At which biaxial strain in the (010) plane does the band gap of AlGa3O6 (Cm) reach 2.739 eV, within 0.020 eV? This is answered by calculations with PBE+D3(BJ) in GPAW. The structures used here come from an earlier relaxation with PBEsol. Runs can be carried out at -1, 0, +1 and +2 %, and at no other setting.

The first run, at +2 %, gives 2.463 eV.

An extreme setting was used first, and the value it produced is below the target. Because no setting lies further out, the search proceeds inward to 0 %, which gives 2.731 eV.

The result lies within the tolerance of the target value, and the search stops after two runs.